**Finding the biaxial strain in the (0001) plane that gives GaAlN2 (P3m1) a chosen in-plane stress**

At which biaxial strain in the (0001) plane does the in-plane stress of GaAlN2 (P3m1) reach 2.20 GPa, to within 0.40 GPa? Calculations with PET-MAD-S 1.6 in UPET are used to find out. Runs are possible at -1, -0.5, +0.5 and +1 % and at no other settings.

At −0.5 %, the starting point, the result is −2.10 GPa. As things stand the result is too low. We know that more stretching needs more tensile stress, and this points towards +0.5 %. That setting gives 2.35 GPa. Since this is close enough to 2.20 GPa, the search ends at this point. If we interpolate between the runs, the value of exactly 2.20 GPa corresponds to about +0.466 %.